Locating a wanted volume per atom among crystals of space group Cmmm

The task is to find, among 16 crystals of space group Cmmm, a crystal whose volume per atom lies within 0.7 Å³ of 9.6 Å³. Candidates are calculated one after the other with PBE in VASP 6.6.1.

For every candidate, the mean atomic mass is known in advance. The values are as follows.

```
candidate,mean atomic mass (u)
La4Ni13C4,65.08
Hf2SiSnO8,52.65
Lu4Fe13C4,70.19
Fe4PdRu,71.81
Er2Cr3Cu,92.34
MgCu3,53.74
ZrSiSe4,72.53
Ta3Fe2Rh,126.24
In3Sn,115.79
Ba2SrHf2TiO9,60.74
Si2GeSnO8,31.29
TaV2MoO8,42.23
Al7Cu,31.55
Ho2Co3C6,52.61
HfSnSe4,102.18
CoNi3Si8,38.31
```

Among crystals of space group Cmmm, a higher mean atomic mass has mostly gone with a larger volume per atom in earlier results, and the search uses this as a guide.

The first candidate is ZrSiSe4, and its volume per atom comes out as 24.1 Å³.

This is above the target, and Si2GeSnO8 is chosen next for its lower mean atomic mass of 31.29 u. It yields 9.5 Å³.

The crystal therefore meets the condition, and no further candidates need to be checked.